**Identification of a crystal with a prescribed net spin moment per atom among crystals of four elements**

To identify which of 15 crystals of four elements reaches a net spin moment per atom of 0.396 μB within 0.050 μB, the net spin moment per atom is calculated candidate by candidate with r2SCAN as implemented in VASP 6.6.1. Prior to these calculations, the structures were relaxed with PBEsol. As a starting point, the density of states near the Fermi level of each candidate, as determined in earlier calculations, is shown below.

| candidate | DOS within 0.2 eV of the Fermi level (states/eV per atom) |
|---|---|
| GaIn2FeTe6 (P-6m2) | 0.44 |
| Sr2ZrOsO6 (P4/mmm) | 0.16 |
| AlRuBi2O6 (R-3) | 0.40 |
| AlFeNiRh (Pmmm) | 0.61 |
| FeRuBi2O6 (P4/mmm) | 0.24 |
| Mn2Cu2BiAs (P4mm) | 0.40 |
| RbCrCuN2 (P-4m2) | 0.30 |
| La2NiSiO6 (P4/mmm) | 0.12 |
| Al4Co2NiIr (Pmm2) | 0.26 |
| ScInCo6N2 (P4/mmm) | 0.31 |
| FeNiPtIr (P2/m) | 0.66 |
| MnNi3PdPt3 (P4mm) | 0.77 |
| BaY2MnO5 (Immm) | 0.16 |
| SmFeNiSn2 (I-4m2) | 1.28 |
| Ca2FeCuO4 (P4/mmm) | 0.13 |

Among crystals of four elements, a higher density of states near the Fermi level has been found in earlier results to go mostly with a larger net spin moment per atom, and the selection was guided accordingly.

For Mn2Cu2BiAs, the first crystal calculated, the net spin moment per atom comes out as 1.449 μB.

The value is too high, and La2NiSiO6, having a lower density of states near the Fermi level of 0.12 states/eV per atom, is therefore examined. It gives 0.172 μB.

The value is too low, and Al4Co2NiIr, having a higher density of states near the Fermi level of 0.26 states/eV per atom, is therefore examined. It gives 0.181 μB.

The result lies below the target. Accordingly, ScInCo6N2, whose density of states near the Fermi level of 0.31 states/eV per atom is higher, is calculated next and gives 0.680 μB.

The result lies above the target. Accordingly, RbCrCuN2, whose density of states near the Fermi level of 0.30 states/eV per atom is lower, is calculated next and gives 0.400 μB.

The target of 0.396 μB is reached within the tolerance, and the search was completed after five runs with this crystal.